Goal: a longitudinal speed of sound of 5.09 km/s, with a tolerance of 0.10 km/s. Candidates: 14 crystals that contain oxygen. Method: SevenNet-l3i5 in SevenNet, one crystal per run. Known in advance, the mean atomic mass of each candidate is listed below:

```
candidate           mean atomic mass (u)
SrTaNO2 (P4mm)                        63
ScAlO3 (R32)                          24
MgZnRh4O8 (F-43m)                     45
AlIn3Cu4O8 (C2/m)                     47
TiSiSn2O8 (Immm)                      37
HfGe2SnO8 (P-1)                       48
TaRuPb2O6 (P4/mmm)                    79
CoNiO3 (R3c)                          33
LaInCu2O4 (C2/m)                      56
ZnIn2SnO6 (R-3)                       51
TaNb2CO2 (Cm)                         68
Sc2GaInO6 (P-6m2)                     37
HfO2 (fluorite)                       70
BaSrZr2O6 (P4/mmm)                    50
```

The choice rests on earlier results for crystals that contain oxygen. There, the longitudinal speed of sound is mostly lower where the mean atomic mass is higher.

Starting with TaNb2CO2 gives 5.66 km/s. Above target, so TaRuPb2O6 is chosen for its higher mean atomic mass of 79 u. It yields 5.07 km/s. Done in two runs: this crystal is the one that was looked for.